At which share of Sn replaced by Ge does the density of Si2SnC (R3m) reach 3.699 g/cm³, within 0.030 g/cm³? We answer this with r2SCAN calculations in the unnamed code. We pick the answer from 0, 33.3, 66.7 and 100 %, because those are the only settings we can run.

We start at 66.7 % and get 3.923 g/cm³. The value is too high. With only one run we cannot tell the direction, so a second run at 0 % follows and gives 4.302 g/cm³. That step takes us away from the target, so we go the other way, to 100 %, and obtain 3.684 g/cm³. This meets the target of 3.699 g/cm³ within the tolerance, which ends the search after three runs. Interpolating between the runs, exactly 3.699 g/cm³ lies at about 97.9 %.